So, for Si3GeO8 (P-4m2), we're looking for the pressure where the band gap comes out at 6.74 eV, within 0.02 eV. Each run is an HSE06@PBE calculation in GPAW 26.7.0. Just so it's clear where the structures come from, they had been relaxed with PBE beforehand, not with the method used for these values. The runs available to us cover 0, 3, 6 and 9 GPa, and nothing in between.

At 0 GPa, the first calculation comes out at 6.56 eV.

Because the first run used an extreme setting and undershot, every remaining candidate lies on the same side. Next up is 3 GPa, and it comes out at 6.73 eV. So we are within the tolerance of the target and can stop here.